Biaxial strain in its plane as a control on the minimum direct gap of W3MoSe8 (single layer)

The task is to find the biaxial strain in its plane at which the minimum direct gap of W3MoSe8 (single layer) reaches 1.44 eV, within 0.01 eV, using LAK calculations in VASP. The crystal structures had been relaxed with r2SCAN before these calculations. Only the settings 0, +1, +2 and +3 % were available for the runs.

The first run, at +1 %, gives 1.54 eV.

This is too high, and one run does not show which way to go, so a second run is made at +3 %. It gives 1.35 eV.

Linear estimation from the last two runs gives about +2.1 %. At +2 %, the closest setting available, the result is 1.44 eV.

This is within the tolerance, and the search ends after three runs.

For reference, each run described above appears in the following table, in order of execution.

```
strain (%)  minimum direct gap (eV)
1                              1.54
3                              1.35
2                              1.44
```